### Selecting one of the films with (001) faces that contain oxygen by its ionisation energy

Which of 15 films with (001) faces that contain oxygen has an ionisation energy of 6.90 eV, within 0.10 eV? The ionisation energy is calculated for one candidate at a time with PBEsol in the unnamed plane-wave code.

Known mean nearest-neighbour distances from earlier calculations, one per candidate:

| candidate | crystal structure | film | mean nearest-neighbour distance (Å) |
|---|---|---|---|
| Th2CeO6(001) | Immm | 17.5 Å | 2.3244 |
| AuO(001) | C2/c | 5.1 Å | 1.9465 |
| ZnMoO4(001) | P2/c | 4.9 Å | 1.7887 |
| BaO(001) | rock salt | 8.2 Å | 2.6565 |
| TiO2(001) | I4_1/amd | 12.0 Å | 1.9263 |
| Zn2CuAs2O8(001) | P-1 | 6.3 Å | 1.7522 |
| SiO2(001) | P4_12_12 | 15.8 Å | 1.6025 |
| Ti3S2O4(001) | – | 7 Å, S at the surface | 2.0098 |
| ZrTiO4(001) | P2/c | 12.7 Å | 1.9307 |
| MgTaNbO6(001) | P-42_1m | 9.2 Å | 1.8766 |
| ZrO2(001) | Pnma | 9.7 Å | 1.9899 |
| LaBiO4(001) | C2/c | 8.3 Å | 2.1318 |
| RuWO4(001) | P-42_1m | 5.7 Å | 1.8338 |
| HfVO4(001) | P2_1/c | 5.1 Å | 1.8204 |
| TaGaO4(001) | P2/c | 7.4 Å | 1.8957 |

The choice follows a trend from earlier results for films with (001) faces that contain oxygen: where the mean nearest-neighbour distance is larger, the ionisation energy is mostly lower.

We begin with ZrO2(001). Its ionisation energy comes out as 6.19 eV. The value is too low. Moving to a smaller mean nearest-neighbour distance, we take MgTaNbO6(001), whose mean nearest-neighbour distance is 1.8766 Å, and obtain 7.63 eV. The last two results, joined by a straight line, point to a mean nearest-neighbour distance of roughly 1.9340 Å. Among those left, ZrTiO4(001) is closest at 1.9307 Å, and its result is 6.14 eV. Since the value falls short of the target, we pick TaGaO4(001), with a smaller mean nearest-neighbour distance of 1.8957 Å. Its result is 6.81 eV. That matches the target of 6.90 eV, and the search among the crystals stops here.